Among 15 crystals of space group I4mm, one is sought whose band gap equals 1.859 eV within 0.200 eV. The candidates are calculated one after the other with PBE in ABINIT 10.8.3. The values of formation energy from earlier calculations are collected in the following table.

\begin{tabular}{lr}
\hline
candidate & formation energy (eV/atom) \\
\hline
Ge4SnTe3Se2 & -0.1352 \\
Cs5Sr2Bi2Sb & -0.5500 \\
BaTi4Pb3O12 & -2.4995 \\
Cs2SnI4BrCl & -1.1877 \\
CaTi2PbO6 & -2.6956 \\
Sc2AlIn2N5 & -0.7840 \\
Ge5Te3SeS & -0.1053 \\
BaSr3I4F4 & -2.9235 \\
Ba3Zr2Te3S4 & -1.5513 \\
Ba3SrI4F4 & -2.9318 \\
KLi2AuO2 & -1.2333 \\
K2WBr5Cl & -1.1369 \\
Rb2SnI4BrCl & -1.1349 \\
Ba3Ti4PbO12 & -2.8856 \\
Pb5Te3SeS & -0.4391 \\
\hline
\end{tabular}

Among crystals of space group I4mm, the band gap has in earlier results mostly fallen as the formation energy rises, and the search is guided accordingly.

The first crystal calculated is Ge4SnTe3Se2, with a result of 0.326 eV. To raise the result, the search moves to a lower formation energy: Cs2SnI4BrCl, with -1.1877 eV/atom, gives 0.457 eV. Since the value is too low, a candidate with a lower formation energy is chosen, namely BaTi4Pb3O12 (-2.4995 eV/atom). The calculation gives 1.985 eV. As this agrees with the target value of 1.859 eV within the tolerance, this crystal is the one sought.